Adjusting biaxial strain in the (010) plane to reach a target mean nearest-neighbour distance in Mo2Te3S (Imm2)

The aim is to find the biaxial strain in the (010) plane at which the mean nearest-neighbour distance of Mo2Te3S (Imm2) reaches 2.6314 Å, within 0.0007 Å, using rev-vdW-DF2 calculations in VASP 6.6.1. We can run the calculations at -1, -0.5, 0, +0.5 and +1 %, and at no other settings.

Starting at 0 %, the calculation gives 2.6245 Å. Our value at this stage is too low, and stretching a crystal usually moves its atoms apart. The next setting is therefore +1 %, with a result of 2.6312 Å. With this result inside the tolerance, no further runs are needed.